Here the search runs over crystals, not settings: 12 crystals of two elements, each calculated in turn with BP86 in GPAW, until one has a density of 5.23 g/cm³ within 0.20 g/cm³.

Here are the candidates with their known mean atomic mass:

| candidate | mean atomic mass (u) |
|---|---|
| RuB2 (Pmmn) | 40.90 |
| GaP (wurtzite) | 50.35 |
| ZnO (wurtzite) | 40.69 |
| TaS2 (CdI2 type) | 81.69 |
| SrAl4 (I4/mmm) | 39.11 |
| GaAs (wurtzite) | 72.32 |
| SiC (P6_3mc) | 20.05 |
| MoTe2 (P6_3/mmc) | 117.05 |
| TiO2 (P4_2/mnm) | 26.62 |
| CdS (wurtzite) | 72.23 |
| AlN (wurtzite) | 20.49 |
| SiC (wurtzite) | 20.05 |

We can use a trend from earlier results: in crystals of two elements, a higher mean atomic mass usually comes with a higher density.

The first candidate is MoTe2, with a density of 6.96 g/cm³.

To come down, we choose TaS2, whose mean atomic mass is lower, at 81.69 u. Its result is 6.41 g/cm³.

The result is above the target, so we move to a lower mean atomic mass. The crystal GaP, at 50.35 u, gives 3.92 g/cm³.

Draw a straight line through the last two results: it reaches the target at a mean atomic mass of about 66.84 u. Among those left, CdS with 72.23 u is nearest. Its result is 4.61 g/cm³.

Too low. We pick a crystal with a higher mean atomic mass, GaAs (72.32 u), and get 4.95 g/cm³.

Here the search finds nothing. Going by the results and by the rule that guided the search, the mean atomic mass of the wanted crystal should lie between 72.32 u and 81.69 u. No untried candidate has a mean atomic mass in that range. Of all results, the one for GaAs came closest, at 4.95 g/cm³.